Among 8 films with (10-10) faces, we look for an electron affinity of 4.22 eV, to within 0.05 eV, running PBEsol in GPAW for one candidate after another. Known values of the band gap, from earlier calculations, for each candidate:

```
candidate             crystal structure                     film  band gap (eV)
BP(10-10)                      wurtzite                   16.5 Å           0.35
Ca2PbF6(10-10)                    P-3m1                   13.7 Å           4.67
Cd3TeSe2(10-10)                       –  11 Å, Te at the surface           0.74
Li3P(10-10)                    P6_3/mmc                   10.9 Å           0.36
AlSb(10-10)                    wurtzite                    3.8 Å           1.91
ZnS(10-10)                     wurtzite                   13.1 Å           2.22
ZnO(10-10)                     wurtzite                    5.6 Å           1.28
Cd3Hg3TeSe2S3(10-10)               P31m                    6.4 Å           1.51
```

For films with (10-10) faces, a larger band gap has mostly gone with a smaller electron affinity in earlier results. The choice is guided by that.

The first candidate is ZnO(10-10), and its electron affinity comes out as 4.62 eV. With the value too high, AlSb(10-10) is tried next for its larger band gap of 1.91 eV. Result: 3.22 eV. From the last two results, a straight line points to a band gap near 1.46 eV. Running Cd3Hg3TeSe2S3(10-10), at 1.51 eV, gives 4.22 eV. That matches the target of 4.22 eV, so this is the crystal the search was looking for. Total: three runs.